## Finding the biaxial strain in the (001) plane that gives BaTiO3 (P4mm) a chosen band gap

At which biaxial strain in the (001) plane does the band gap of BaTiO3 (P4mm) come to 1.80 eV, within 0.01 eV? The following runs with PBE in VASP 6.6.1 settle this. The workflow can run calculations only at -3.6, -2.4, -1.2 and 0 %.

We start at 0 % and obtain 1.77 eV.

With the first result too low and the first setting already at the edge of the range, there is only one direction left to search. Running -2.4 % next gives 1.83 eV.

The linear estimate from the last two runs is about -1.2 %, so the next run is at -1.2 %, the nearest available setting. It gives 1.80 eV.

The result is within the tolerance, which ends the search.